Search over share of In replaced by Ga for AlIn4As3P2 (Cm). Target density: 4.970 g/cm³ ± 0.020 g/cm³. Method PET-OMAD-S, program UPET 0.3.1. Runs are possible only at 0, 25, 50, 75 and 100 %.

Starting at 25 %: 4.879 g/cm³. Result too low, direction unknown. At 75 %: 4.670 g/cm³.

A straight line through the last two runs reaches the target near 3 %. Nearest available setting 0 % gives 4.956 g/cm³. That meets the target of 4.970 g/cm³ within tolerance. Search closed after three runs.